Calculations with PBE in VASP are used, one candidate at a time, to find which of 15 crystals of space group Pmm2 has a formation energy of −1.25 eV/atom to within 0.10 eV/atom. The following table gives the known mean atomic mass of every candidate.

| candidate | mean atomic mass (u) |
|---|---|
| TaVN2 | 65 |
| MnFe2Ni3Pd2 | 69 |
| TiVW2Si4 | 72 |
| Ni4PtSi2Ge | 70 |
| IrMoSiGe | 97 |
| MgCuPBr | 50 |
| ZrCo3Si4 | 48 |
| Zr2HfMoO8 | 49 |
| ZrTaSi2 | 82 |
| Nd4Co3Ge8 | 89 |
| CuIrMo2 | 112 |
| Dy4VFe3Sn7 | 113 |
| Ta2Se5 | 108 |
| Y2Sc3Al2InN8 | 37 |
| Zr2SO3 | 44 |

Earlier results for crystals of space group Pmm2 show that those with a higher mean atomic mass mostly have a higher formation energy. This guides the choice among the candidates.

Starting with Dy4VFe3Sn7, the calculation gives −0.25 eV/atom. Too high a result points to a lower mean atomic mass, and Nd4Co3Ge8, at 89 u, is calculated next, yielding −0.66 eV/atom. According to a linear estimate from the last two results, the target lies at a mean atomic mass of about 54 u. Among those left, MgCuPBr is nearest (50 u) and gives −0.44 eV/atom. The result for MgCuPBr moved away from the target, against the rule of thumb, so mean atomic mass is not all that counts. The search continues. Next comes Y2Sc3Al2InN8, chosen for its lower mean atomic mass of 37 u because the last result was too high, and it yields −1.25 eV/atom. The tolerance is satisfied, which identifies this crystal as the one the search was looking for.